The task is to find, among 11 films that contain cobalt, a crystal with a net spin moment per atom of 0.624 μB, within 0.050 μB. The net spin moment per atom is computed for one candidate after another, using WC in FLEUR. The geometries used here come from an earlier relaxation with PBE.

We already know the density of states near the Fermi level for every candidate from earlier calculations. They are collected in the following table.

| candidate | crystal structure | film | DOS within 0.2 eV of the Fermi level (states/eV per atom) |
|---|---|---|---|
| CoCu2(001) | – | 11 Å, Co at the surface | 0.928 |
| LiCoO2(110) | P4/mmm | 8.3 Å | 0.502 |
| Co2Ni2AuPt(001) | – | 13 Å, Au at the surface | 1.309 |
| CoAu(110) | P4/mmm | 9.8 Å | 1.429 |
| Co3Ir2Si5(110) | – | 10 Å, Ir at the surface | 0.478 |
| CoSi(110) | – | 10 Å, Co at the surface | 0.630 |
| CoIr(11-20) | R-3m | 8.0 Å | 1.474 |
| CoPt(110) | P4/mmm | 9.5 Å | 1.436 |
| FeCo2Pt(110) | – | 8 Å, Pt at the surface | 1.052 |
| Co5Ni2(001) | – | 12 Å, Ni at the surface | 1.279 |
| Co2Ag(111) | – | 7 Å, Co at the surface | 2.046 |

For films that contain cobalt, earlier results link the density of states near the Fermi level to the net spin moment per atom. A higher density of states near the Fermi level mostly comes with a larger net spin moment per atom. The search follows this trend.

The search begins with Co3Ir2Si5(110), which gives 0.170 μB. This is too low. So we choose a crystal with a higher density of states near the Fermi level: CoCu2(001), with 0.928 states/eV per atom. It gives 0.621 μB. This is within the tolerance. So this crystal is the one we were looking for.